**Searching films that contain indium for a target surface energy**

Goal: find, among 14 films that contain indium, a crystal whose surface energy is 1.665 J/m² within 0.060 J/m². Calculations use r2SCAN in VASP 6.6.1, one candidate at a time.

Mean nearest-neighbour distances for each candidate, from earlier calculations:

| candidate | crystal structure | film | mean nearest-neighbour distance (Å) |
|---|---|---|---|
| AlInAsP(100) | Pmn2_1 | 6.1 Å | 2.41 |
| GaIn2Te2Se(11-20) | P3m1 | 8.4 Å | 2.76 |
| MgInBr3(001) | Pnma | 15.1 Å | 2.74 |
| AlIn2P2N(11-20) | P3m1 | 5.8 Å | 2.23 |
| InAgO2(10-10) | R-3m | 4.7 Å | 2.05 |
| Al2InSb2As(010) | Cm | 6.6 Å | 2.56 |
| In3As2P(100) | I-4m2 | 8.5 Å | 2.58 |
| YScInN3(010) | Imm2 | 9.5 Å | 2.28 |
| In2Pd(010) | I4/mmm | 5.5 Å | 2.86 |
| GaIn2Te3(100) | C2/m | 19.2 Å | 2.95 |
| AlIn2Sb3(100) | I-4m2 | 4.6 Å | 2.72 |
| AlInAs2(10-10) | P-3m1 | 6.7 Å | 2.65 |
| AlGaIn4N6(010) | Cm | 5.1 Å | 1.98 |
| ScInO3(11-20) | P3m1 | 11.8 Å | 2.08 |

Earlier results for films that contain indium show that those with a larger mean nearest-neighbour distance mostly have a lower surface energy. This guides the choice among the candidates. Starting with AlIn2P2N(11-20), the result is 0.861 J/m². With the value too low, AlGaIn4N6(010) comes next for its smaller mean nearest-neighbour distance of 1.98 Å, and it gives 1.745 J/m². The linear estimate from the last two results is a mean nearest-neighbour distance of about 2.00 Å. Of the crystals left, InAgO2(10-10), at 2.05 Å, is nearest, and it gives 1.703 J/m². This is the crystal we were looking for, so the search stops here.